To find the biaxial strain in the (11-20) plane at which the strain normal to the plane of CsClO3 (R3m) comes to −1.074 % (within 0.100 %), I ran PBE calculations in VASP 6.6.1. Settings other than -1.5, -0.75, +0.75 and +1.5 % could not be run, so only those values are covered.

First try: −0.75 %, which gives 0.534 %. The value so far is too high. Since a crystal that is stretched in a plane usually gets thinner across it, the next setting to try is +0.75 %, which gave −0.528 %. Based on a straight line through the previous two runs, about +1.52 % should do it. Running at +1.5 %, the nearest option, gives −1.035 %. That matches −1.074 % within tolerance, so the search is done.